The task in this entry is to find, among 12 crystals of space group Cm that contain phosphorus, one whose formation energy is -0.5294 eV/atom within 0.0400 eV/atom. Each candidate is calculated separately with PBE in CP2K. The volume per atom of each candidate is known from earlier calculations and is listed below.

```
candidate,volume per atom (Å³)
OsWP4,14.728
TaNb2P3,15.970
Si2SnPbAs2P2,20.529
Al2GaSb3As4P2,25.005
Hf5P2CN2,14.340
Al5GaP5N,18.936
Al5InAs2P4,22.665
AlGaIn2P4,23.648
Ta3NbAs4P4,17.250
In5AsP3N,24.823
Al3In3As2P4,24.516
Al2InAsP2,23.500
```

I choose candidates with the help of earlier results for crystals of space group Cm that contain phosphorus: in these, the volume per atom and the formation energy mostly rise together, so a larger volume per atom points to a higher formation energy.

1. The first candidate is Hf5P2CN2, and its formation energy comes out as -1.2958 eV/atom.
2. The value falls short of the target. Next comes Al5InAs2P4, with a larger volume per atom of 22.665 Å³, and it gives -0.5336 eV/atom.

So this is the crystal the search was meant to find.